A search of crystals that contain boron for a specified formation energy

This section identifies a crystal among 11 crystals that contain boron whose formation energy equals −0.37 eV/atom within 0.03 eV/atom. Each candidate is calculated in turn with LDA in VASP. Earlier calculations give the following values of mean nearest-neighbour distance for the candidates.

```
candidate      structure  mean nearest-neighbour distance (Å)
Ni4B3               C2/c                                 1.95
Ga2BP3                Cc                                 2.09
GaBSbAs             P3m1                                 2.24
Fe2NiPdB4             Pm                                 1.95
AlB2P3              P3m1                                 2.04
AlBAsN               R3m                                 1.78
Sc2BC2            I4/mmm                                 1.76
AlBN2              P-62m                                 1.54
Sc3Al3In5BN12       P31m                                 1.91
Ti2VB6              R-3m                                 1.92
Al3B3P2N4             Cm                                 1.64
```

Earlier results for crystals that contain boron show that those with a larger mean nearest-neighbour distance mostly have a higher formation energy, and this guides the choice of candidates.

Ti2VB6 comes first, with a calculated formation energy of −1.03 eV/atom. The value falls short of the target. We therefore choose GaBSbAs, whose mean nearest-neighbour distance is larger at 2.24 Å, and obtain 0.25 eV/atom. A straight line through the last two results puts the target at a mean nearest-neighbour distance of about 2.08 Å. Of the remaining candidates, Ga2BP3 comes closest (2.09 Å) and gives −0.33 eV/atom. A linear estimate from the last two results places the target near a mean nearest-neighbour distance of 2.08 Å. The nearest remaining candidate, AlB2P3 with 2.04 Å, yields −0.25 eV/atom. With AlB2P3, the value moves the wrong way, which shows that factors besides the mean nearest-neighbour distance matter. We proceed with further candidates. To bring the value down, we move to Ni4B3, which has a smaller mean nearest-neighbour distance (1.95 Å). Its result is −0.35 eV/atom. The value matches the target of −0.37 eV/atom within the tolerance, so this crystal ends the search after five runs.